# Which of the crystals that contain aluminium has the wanted band gap

Out of 12 crystals that contain aluminium, we want one whose band gap comes to 0.4 eV, with a tolerance of 0.1 eV. The band gap is computed with AM05 in SIESTA, one candidate after another.

From earlier calculations we already know the mean nearest-neighbour distance of every candidate. The values are collected here:

```
candidate,structure,mean nearest-neighbour distance (Å)
NbAl2,fluorite,2.68
AlGa2N3,R3,1.92
La2AlBiO6,R-3,2.07
GaAlN2,P3m1,1.92
AlGa4As2P3,R3m,2.39
Al6Cd4SO12,I-43m,1.88
Y2AlSi2Pb,C2/m,2.78
Al2SnPbO6,P4/mmm,2.01
Al4AsP3,Amm2,2.39
TiAlMo2,P4/mmm,2.63
Al3Ga3Sb2As4,Cm,2.50
CaAl2,cubic Laves,2.96
```

Among crystals that contain aluminium, a larger mean nearest-neighbour distance mostly goes with a smaller band gap, according to earlier results. That helps us decide which candidate to try.

Our first candidate, AlGa2N3, gives a band gap of 2.6 eV. That is too high, so we move to a crystal with a larger mean nearest-neighbour distance: TiAlMo2, at 2.63 Å. It gives 0.0 eV. From a straight line through the last two results, the target should sit at a mean nearest-neighbour distance of about 2.52 Å. Al3Ga3Sb2As4, with 2.50 Å, is the nearest remaining candidate and gives 0.7 eV. After three runs, the search ends without a match. Going by the results so far and the rule we used to choose candidates, the crystal we want should have a mean nearest-neighbour distance between 2.50 Å and 2.63 Å, but none of the untried candidates falls in that range. The closest result was the one for Al3Ga3Sb2As4, at 0.7 eV.